This search looks for the share of Li replaced by Na at which the volume per atom of Li2O (antifluorite) comes to 12.87 Å³, within 0.30 Å³, using PBEsol in Quantum ESPRESSO. We can run calculations only at 0, 37.5, 50, 75 and 100 %.

A first run at 50 % returns 11.35 Å³. This is too low, and one run does not show which way to move, so the second run goes to 100 %. It gives 13.98 Å³.

A straight line through the last two runs reaches the target at about 79 %. The nearest available setting is 75 %, which gives 12.74 Å³. That is within the tolerance, which ends the search after three runs.